Among 11 films with (010) faces, we want one whose ionisation energy comes to 4.799 eV, within 0.080 eV. Calculations run one candidate at a time with PBE in GPAW 26.7.0. Earlier calculations give the mean nearest-neighbour distance of each candidate, listed below.

| candidate | crystal structure | film | mean nearest-neighbour distance (Å) |
|---|---|---|---|
| Al2GaAsP2(010) | Imm2 | 5.9 Å | 2.3847 |
| ZrTiPb2O6(010) | Amm2 | 4.0 Å | 1.9829 |
| Ga3InAs4(010) | Cm | 6.2 Å | 2.5024 |
| Pb5SeS4(010) | C2/m | 4.3 Å | 2.7376 |
| Na2Bi2TeS3(010) | Cm | 6.3 Å | 2.6664 |
| AgBiS(010) | Pnma | 6.6 Å | 2.4744 |
| InI(010) | – | 12 Å, In at the surface | 3.3207 |
| Ba3Zn2As4(010) | C2/m | 9.0 Å | 2.7085 |
| Zn2CdO3(010) | Imm2 | 5.1 Å | 1.9444 |
| YTaO4(010) | C2/c | 5.5 Å | 1.9231 |
| ZrTiS4(010) | P2_1/m | 3.7 Å | 2.3239 |

In earlier results for films with (010) faces, the ones whose mean nearest-neighbour distance is larger mostly have an ionisation energy that is lower, so the mean nearest-neighbour distance is a useful guide here.

To start, we calculate Zn2CdO3(010) and get 6.108 eV.

The result is too high, so the next mean nearest-neighbour distance should be larger. AgBiS(010) has 2.4744 Å. It gives 4.825 eV.

So this is the one, and no further candidates need checking.